## Finding the biaxial strain in the (0001) plane at which SiC2 (P3m1) reaches a set band gap

Using PBE in Quantum ESPRESSO 7.5, runs at several settings of biaxial strain in the (0001) plane are made until the band gap of SiC2 (P3m1) lies within 0.020 eV of 1.029 eV. The setting must be one of -3.6, -2.4, -1.2 and 0 %, as no other runs are possible.

To begin, 0 % is tried, giving 1.320 eV. Result of the first run: too high, at an extreme setting. That leaves the settings on one side only. Next: -1.2 %, which gives 1.189 eV. The straight line through the last two points meets the target near -2.7 %. Next, then, is -2.4 %, with 1.024 eV. The search therefore ends here, after three runs, with a result close enough to 1.029 eV.

Each run mentioned above appears in the following table, in the order it was made.

| strain (%) | band gap (eV) |
|---|---|
| 0 | 1.320 |
| -1.2 | 1.189 |
| -2.4 | 1.024 |